Calculations with GPAW, using PBEsol, are employed to determine the strain along [0001] under uniaxial stress at which the volume per atom of ScAl3O6 (R3) equals 9.37 Å³ to within 0.01 Å³. Calculations are, however, available only at 0, +1.2, +2.4 and +3.6 %, so the answer must be drawn from these settings alone.

At 0 %, the calculation yields 9.30 Å³.

+1.2 % is the setting taken next. The reasoning is straightforward: the value is at present too low, and stretching a crystal usually gives it more volume. At +1.2 % the calculation gives 9.37 Å³. This agrees with the target of 9.37 Å³ to within the tolerance, and the search ends after two runs.